I ask which of 15 crystals of space group R3m has a band gap of 2.0 eV, within 0.1 eV, and calculate the band gap one candidate at a time with HSE06 in VASP. For the crystal structures, I relied on a prior relaxation performed with PBEsol.

The mean atomic mass is already known for every candidate and is listed below.

| candidate | mean atomic mass (u) |
|---|---|
| YInN2 | 58 |
| Hg2SeS | 128 |
| ZnPbTeS | 108 |
| CsRb7O4 | 66 |
| GdYPt2Sb2 | 147 |
| Zn2TeS | 73 |
| Sn4SeS7 | 65 |
| Sr3TiMoO8 | 41 |
| ScInPN | 51 |
| Cu3TeS3Cl | 56 |
| AlInO3 | 38 |
| Ga3AlAs4 | 67 |
| ZnSiN2 | 30 |
| AlGaAsP | 51 |
| Al2CS | 25 |

Since earlier results for crystals of space group R3m mostly pair a higher mean atomic mass with a smaller band gap, I use the mean atomic mass to pick which candidate to try.

Sr3TiMoO8 is calculated first and gives 4.1 eV. With the result above the target, I move to ZnPbTeS, whose mean atomic mass of 108 u is higher. The calculation gives 0.3 eV. Following a straight line through the last two results, the target should lie near a mean atomic mass of 78 u. The closest remaining candidate, Zn2TeS at 73 u, gives 1.3 eV. The result falls short of the target. I therefore choose AlGaAsP, whose mean atomic mass is lower at 51 u, and obtain 2.1 eV. I therefore take this crystal as the one I was looking for, since its result meets the target within the tolerance. In total I made four runs.